Using PBEsol in SIESTA, I calculate the minimum direct gap of one candidate at a time until one of 12 crystals that contain lutetium reaches 4.264 eV, within 0.200 eV. The table shows the formation energy of the candidates, taken from earlier calculations.

| candidate | structure | formation energy (eV/atom) |
|---|---|---|
| Lu2YScO6 | R32 | -3.4778 |
| LuTaO4 | Pnc2 | -3.3561 |
| LuTa2AlSe8 | Cm | -0.7672 |
| Lu2ScGaS6 | P-6m2 | -1.6064 |
| La2LuAlO6 | Pm | -3.3776 |
| LuY2ScO6 | P-6m2 | -3.7015 |
| RbLuTe2 | R-3m | -1.3692 |
| LuAlO3 | P2_1/m | -3.2796 |
| LiLuF4 | P2/c | -3.8354 |
| LuScAl2O6 | I-42m | -3.3360 |
| LuYSi2O7 | C2 | -3.3038 |
| LuMgScO4 | I4mm | -3.0622 |

For crystals that contain lutetium, earlier results suggest that the minimum direct gap is mostly smaller where the formation energy is higher. I let this guide the search.

1. First I calculate Lu2ScGaS6, which gives 0.569 eV.
2. Since the value is too low, I choose a crystal with a lower formation energy, namely LiLuF4 at -3.8354 eV/atom. Its result is 7.000 eV.
3. Fitting a straight line through the two latest results, I estimate a formation energy of about -2.8871 eV/atom. No remaining crystal is closer than LuMgScO4, with -3.0622 eV/atom, which gives 3.060 eV.
4. The linear estimate from the last two results is a formation energy of about -3.2985 eV/atom. Among the remaining crystals, LuYSi2O7 with -3.3038 eV/atom is nearest, and its result is 4.752 eV.
5. If I draw a straight line through the last two results, the target falls at a formation energy of about -3.2341 eV/atom. The closest remaining candidate is LuAlO3, at -3.2796 eV/atom, and it yields 3.521 eV.

My five runs did not turn up the crystal I was after. Judging by the results and by the rule that steered the search, its formation energy ought to lie between -3.3038 eV/atom and -3.2796 eV/atom. I have no untried candidate there, so I stop. The best I found was LuYSi2O7, at 4.752 eV.